This search determines the pressure that brings the lattice parameter c of La2MoN2O2 (P-6m2) to 9.825 Å (tolerance 0.009 Å). Each run is a PBE calculation in the unnamed plane-wave code. Runs are available only at 0, 2.5, 5 and 10 GPa.

The search starts at 0 GPa, where the value is 10.001 Å. The result so far is too high. Since pressure usually shortens the lattice parameters, the next run uses 2.5 GPa, which gives 9.950 Å. A straight line through the last two runs reaches the target at about 8.6 GPa. The nearest available setting, 10 GPa, gives 9.820 Å. The search is complete after three runs, since this value is within the tolerance.

All runs are collected in the following table, in the order of calculation.

| pressure (GPa) | c (Å) |
|---|---|
| 0 | 10.001 |
| 2.5 | 9.950 |
| 10 | 9.820 |